**Locating the biaxial strain in the (001) plane at which CdSn2O5 (Cmcm) reaches a set volume per atom**

Question: at which biaxial strain in the (001) plane does the volume per atom of CdSn2O5 (Cmcm) reach 14.471 Å³, within 0.030 Å³? We answer it with calculations using PET-OMat-S in UPET. The available settings are -4.5, -3, -1.5 and 0 %. There are no runs at any other setting.

At 0 %, the result is 14.716 Å³. We know that stretching a crystal usually gives it more volume. With the current value too high, that points to -3 %, and the run there gives 14.241 Å³. A straight line through the last two runs reaches the target at about -1.5 %. The nearest available setting is -1.5 %, which gives 14.475 Å³. This lies within the tolerance of the target, and the search is done.